Among 15 crystals of space group Pmmm, we look for a maximum atomic spin moment of 1.62 μB, give or take 0.07 μB. The candidates are calculated one after another using r2SCAN+rVV10 in VASP 6.6.1. All calculations start from structures relaxed earlier with PBEsol. The table below lists the density of states near the Fermi level for every candidate, taken from earlier calculations.

| candidate | DOS within 0.2 eV of the Fermi level (states/eV per atom) |
|---|---|
| Fe2CoNi | 0.79 |
| Co3Ni2IrRu2 | 0.88 |
| CoNi2Pt | 0.95 |
| Fe2PdPt | 0.59 |
| AlFePtRh | 0.61 |
| CoNiRu2 | 1.08 |
| SrCaCo2O5 | 0.43 |
| AlCo2Pt | 0.76 |
| AlCo2Ni | 0.80 |
| SrCaCr2O5 | 0.54 |
| SrCaMn2O5 | 0.11 |
| FeNi2Pt | 0.77 |
| Fe2NiPt | 0.58 |
| Fe2CoPt | 0.80 |
| Mn2AlCu | 0.61 |

In earlier results for crystals of space group Pmmm, density of states near the Fermi level and maximum atomic spin moment mostly move in opposite directions: a higher density of states near the Fermi level tends to mean a smaller maximum atomic spin moment.

Our first calculation is for SrCaMn2O5, and it gives a maximum atomic spin moment of 3.33 μB.

We need to come down, so we try a higher density of states near the Fermi level: AlCo2Pt at 0.76 states/eV per atom, which gives 1.60 μB.

That lies close enough to 1.62 μB, so this is the crystal the search was meant to find.